# Finding the strain along [11-20] under uniaxial stress at which NbMoTe4 (P-6m2) reaches a given mean nearest-neighbour distance

Using rVV10 in the unnamed code, we search for the strain along [11-20] under uniaxial stress at which the mean nearest-neighbour distance of NbMoTe4 (P-6m2) lies within 0.001 Å of 2.791 Å. Runs are available only at -4.5, -3, -1.5 and 0 %, and no intermediate settings may be used.

The first run, at -1.5 %, gives 2.797 Å.

At this stage the value is too high. It is known that stretching a crystal usually moves its atoms apart, and so the setting -3 % should bring the value closer to the target. The run gives 2.791 Å.

This falls within the tolerance, and with it the search ends after two runs in all.